We want the biaxial strain in the (001) plane that brings the mean nearest-neighbour distance of BN (zinc blende) to 1.5486 Å. A deviation of up to 0.0020 Å is accepted. The runs use r2SCAN, in VASP. Bear in mind that the runs are limited to -2, -1, 0, +1 and +2 %.

Run one, at 0 %, returns 1.5646 Å.

So far the value is too high. Since stretching a crystal usually moves its atoms apart, the search moves to -2 %. The result is 1.5483 Å.

That lies within the tolerance. The search is complete after two runs.

For a more precise answer, interpolate between the runs. Exactly 1.5486 Å corresponds to about -1.96 %.